**Tuning the lattice parameter c of CdGeAsN (P3m1) through the pressure**

At which pressure does the lattice parameter c of CdGeAsN (P3m1) come to 6.324 Å, within 0.002 Å? Calculations with SevenNet-0 in SevenNet 0.13.0 answer this. No values are stored for settings other than 0, 1, 2 and 3 GPa.

First, at 2 GPa: 6.336 Å. So far the result is too high, and pressure usually shortens the lattice parameters. This points to 3 GPa as the next setting. It gives 6.323 Å. With the target of 6.324 Å met within the tolerance, the search ends. For exactly 6.324 Å, interpolation between the runs gives a setting of about 2.92 GPa.